We ask which of 10 crystals that contain aluminium has a volume per atom of 16.64 Å³, within 0.50 Å³, and calculate the volume per atom one candidate at a time with optB88-vdW in VASP 6.6.1. The table lists the mean atomic mass of each candidate, which is already known.

| candidate | mean atomic mass (u) |
|---|---|
| Al2CoNi (Heusler) | 42.90 |
| ZrAl3 (Cu3Au type) | 43.04 |
| Al4CoNi2Ir (Pmmm) | 59.56 |
| Al3Ga3SbAs5 (P3m1) | 65.54 |
| Li6AlCu (P-6m2) | 16.52 |
| Al2B2SbN3 (P-6m2) | 29.92 |
| TiNbAl2 (Heusler) | 48.68 |
| AlSb (zinc blende) | 74.37 |
| LiAlAg2 (Heusler) | 62.42 |
| AlGaPN (I-4m2) | 35.42 |

The search draws on earlier results for crystals that contain aluminium, in which the volume per atom is mostly larger where the mean atomic mass is higher.

We begin with Al3Ga3SbAs5, which gives 24.66 Å³. The result exceeds the target. We therefore pick Al2CoNi, whose mean atomic mass is lower at 42.90 u, and obtain 11.82 Å³. From a linear estimate, the target lies at a mean atomic mass of about 51.40 u. Among the candidates left, TiNbAl2 is closest with 48.68 u, giving 16.48 Å³. That matches the target of 16.64 Å³, and the search stops after three runs.